Selection of a crystal with a required surface energy from films with (11-20) faces

This entry records the search for a crystal, among 14 films with (11-20) faces, with a surface energy of 0.410 J/m², within 0.100 J/m². The surface energy is calculated with MACE-MPA-0 in MACE 0.3.16, one candidate at a time. The table below shows the mean nearest-neighbour distance of each candidate, as obtained in earlier calculations.

| candidate | crystal structure | film | mean nearest-neighbour distance (Å) |
|---|---|---|---|
| VC(11-20) | WC type | 8.4 Å | 2.04 |
| GaInBi2(11-20) | P3m1 | 6.9 Å | 2.80 |
| VCoNiSi3(11-20) | R3m | 5.7 Å | 2.29 |
| MgCdSeS(11-20) | R3m | 4.2 Å | 2.45 |
| HfBe2(11-20) | P6/mmm | 7.5 Å | 2.31 |
| K2Pb2SbP(11-20) | P3m1 | 4.4 Å | 2.97 |
| LiOsO3(11-20) | R-3c | 5.1 Å | 1.88 |
| In2CS(11-20) | P3m1 | 7.6 Å | 2.25 |
| Sb(11-20) | R-3m | 13.1 Å | 2.88 |
| MoSiC2(11-20) | P3m1 | 6.2 Å | 1.88 |
| VB2(11-20) | P6/mmm | 7.5 Å | 1.89 |
| MnFeTe2(11-20) | P-3m1 | 6.2 Å | 2.61 |
| MgZn3O4(11-20) | P3m1 | 6.5 Å | 1.93 |
| Si5C3(11-20) | R3m | 7.9 Å | 1.85 |

Previous results for films with (11-20) faces suggest that the surface energy is mostly lower when the mean nearest-neighbour distance is larger, and the candidates are chosen accordingly. VB2(11-20) is taken as the starting candidate, and its surface energy is found to be 3.376 J/m². Too high, so K2Pb2SbP(11-20) is tried next, with a larger mean nearest-neighbour distance of 2.97 Å. Its result is 0.285 J/m². A linear estimate from the two most recent results places the target near a mean nearest-neighbour distance of 2.93 Å. The closest remaining candidate is Sb(11-20) (2.88 Å), which yields 0.371 J/m². The result is within the tolerance, and the search ends with this crystal.